Which of 9 crystals that contain potassium has a band gap of 3.30 eV, within 0.20 eV? The band gap is calculated one candidate at a time with LDA in GPAW. Relaxation of the structures was done earlier with PBEsol, not with the method used here.

The table below gives the known mean atomic mass for each candidate.

```
candidate   structure  mean atomic mass (u)
K2BaMgP2O8      P-3m1                  30.7
K2NaN9           C2/m                  18.9
KLaHf2O6         Amm2                  63.1
K3NaF4          Pm-3m                  27.0
KTlO             C2/m                  86.5
CsKTlAgCl6     P4/nmm                  69.7
KLaZr2O6       P4/mmm                  45.6
KLaTi2O6         Amm2                  37.0
KLaZr2O6         Amm2                  45.6
```

For crystals that contain potassium, a higher mean atomic mass mostly goes with a smaller band gap. The choice of candidate follows this.

K2BaMgP2O8 is calculated first. The band gap is 5.36 eV. The value is above the target, so we pick a higher mean atomic mass. KLaHf2O6 has 63.1 u and gives 3.43 eV. This meets the target of 3.30 eV. The search ends here.